## Screening crystals of space group C2/m that contain gallium for a given formation energy

This section asks which of 15 crystals of space group C2/m that contain gallium reaches a formation energy of -0.34 eV/atom, to within 0.06 eV/atom. Candidates are calculated one by one with PET-OMat-S in UPET. Earlier calculations give the volume per atom of every candidate. These values are collected in the table below.

| candidate | volume per atom (Å³) |
|---|---|
| SrScGa8 | 20.367 |
| Sc2GaIn2N5 | 11.839 |
| NaLiGa8 | 20.112 |
| Al6Ga | 16.720 |
| YGaInN3 | 12.747 |
| YSc8Ga2BiN12 | 12.123 |
| Ga2Ni3Sn2 | 16.613 |
| YGa5N6 | 10.737 |
| GaIn2Te3 | 29.654 |
| Sc4AlGaN6 | 10.814 |
| GaInSbAs | 23.748 |
| Y6ScGaN8 | 13.756 |
| Sc5GaN6 | 11.285 |
| Y2ScGaN4 | 12.938 |
| Sc3GaIn2N6 | 11.761 |

Earlier results for crystals of space group C2/m that contain gallium point to a relation between volume per atom and formation energy. A larger volume per atom mostly comes with a higher formation energy. The search is guided by this relation. The first candidate is Sc2GaIn2N5. Its formation energy comes out as -0.64 eV/atom. Being below the target, this calls for a candidate with a larger volume per atom. Y6ScGaN8, at 13.756 Å³, gives -1.53 eV/atom. Contrary to expectation, Y6ScGaN8 lies further from the target. This shows that the volume per atom alone does not decide the outcome. A result that is too low calls for a larger volume per atom. The candidate SrScGa8 has 20.367 Å³. It yields -0.31 eV/atom. The result meets the target of -0.34 eV/atom within the tolerance. This crystal is the one sought, and the search ends after three runs.